Question: at which strain along [11-20] under uniaxial stress does the mean nearest-neighbour distance of LuYO3 (R3c) reach 2.1787 Å, within 0.0006 Å? Calculations with PBEsol in the unnamed code answer it. Runs are possible only at -1.5, -0.75, 0, +0.75 and +1.5 %.

A run at 0 % opens the search with 2.1827 Å. The current result is too high. It is known that stretching a crystal usually moves its atoms apart. This points to -1.5 %, which gives 2.1746 Å. By a straight line through the two latest runs, the target falls at about -0.74 %. The closest setting, -0.75 %, yields 2.1785 Å. The value falls within the tolerance. No further run is needed.